## Search over biaxial strain in the (001) plane for a set minimum direct gap of AlInAs2 (P-4m2)

The question is which biaxial strain in the (001) plane brings the minimum direct gap of AlInAs2 (P-4m2) to 1.441 eV, within 0.005 eV. Calculations with HSE06@PBE in GPAW 26.7.0 answer it. Before these calculations, each structure was relaxed with PBEsol. Runs are possible only at -1, 0, +1 and +2 %.

First setting: +2 %. Result: 1.339 eV. The first setting lay at the edge of the range. The resulting value was too low. The search could only continue in one direction. It continued with +1 %. The value there is 1.376 eV. A straight line through the last two runs reaches the target near -0.8 %. The nearest available setting is -1 %. It gives 1.439 eV. The value falls inside the tolerance. The search took three runs in all.

For reference, each run from the steps above is listed here in sequence.

| strain (%) | minimum direct gap (eV) |
|---|---|
| 2 | 1.339 |
| 1 | 1.376 |
| -1 | 1.439 |